## Identifying, among crystals that contain gallium, a crystal with a given minimum direct gap

To find which of 8 crystals that contain gallium reaches a minimum direct gap of 3.3 eV to within 0.1 eV, candidates were calculated in turn using PBE as implemented in GPAW 26.7.0 with local orbitals. All calculations start from geometries that had been relaxed with PBEsol. The following table lists the candidates with their previously known mean atomic masses.

| candidate | structure | mean atomic mass (u) |
|---|---|---|
| GaInS3 | R32 | 56 |
| AlGaBP3 | P3m1 | 33 |
| GaCuSeS | Cc | 61 |
| GaInN2 | P3m1 | 53 |
| AlGaO3 | C2/m | 29 |
| Ga3InO6 | Cm | 42 |
| GaAlN2 | P3m1 | 31 |
| Al2GaAsP2 | Imm2 | 43 |

Among crystals that contain gallium, a higher mean atomic mass has in earlier results mostly gone with a smaller minimum direct gap, which served as a guide in choosing the next candidate. The initial candidate, Al2GaAsP2, has a calculated minimum direct gap of 1.6 eV. Too low a value calls for a lower mean atomic mass, so AlGaO3, with 29 u, follows and gives 3.2 eV. This crystal is therefore the one that was sought, and the search ended there.